For ZnCd2Se2S (I-4m2), the thickness of a film with (100) faces is sought at which the band gap equals 1.34 eV, within 0.03 eV. Calculations with PBE, carried out in the unnamed code, provide the answer. Calculations can be performed only at the following settings: 4.2, 6.3, 8.4 and 10.5 Å.

The first run, at 6.3 Å, gives 1.56 eV. As the result is too high and its dependence on the setting is not yet known, a second run is carried out at 10.5 Å. The value obtained is 1.36 eV. This result agrees with the target of 1.34 eV within the tolerance, and the search ends after two runs.